## Search over share of Ga replaced by Al for a target density of Ga3InAs4 (P-43m)

Target: density of Ga3InAs4 (P-43m) equal to 5.18 g/cm³, within 0.05 g/cm³. The share of Ga replaced by Al needed is found from PET-MAD-S 1.6 calculations in UPET. Only the settings 0, 16.7, 83.3 and 100 % are available for calculation.

Run 1, at 83.3 %: 4.44 g/cm³.

Below target. To learn the direction, 100 % is tried next: 4.25 g/cm³.

The last two runs, joined by a straight line, put the target near 18 %. At 16.7 %, the nearest available setting, 5.17 g/cm³ is obtained.

This is within the tolerance, and the search ends.

All runs are collected below in the order performed.

| share replaced (%) | density (g/cm³) |
|---|---|
| 83.3 | 4.44 |
| 100 | 4.25 |
| 16.7 | 5.17 |